For AlCuIr (C2/m), we look for the pressure that brings the lattice parameter c to 4.987 Å, allowing a tolerance of 0.003 Å. Each run is a PET-MAD-S 1.6 calculation in UPET. Only the following settings can be computed: 0, 2, 4 and 8 GPa.

Our starting point is 0 GPa. There the result is 5.046 Å.

We know that pressure usually shortens the lattice parameters. With the current value too high, this points to 4 GPa as the next setting, and the run there gives 5.016 Å.

A linear estimate from the last two runs points to about 7.9 GPa. The nearest setting we can use is 8 GPa, and it gives 4.989 Å.

Since this falls within the tolerance, the search ends after three runs.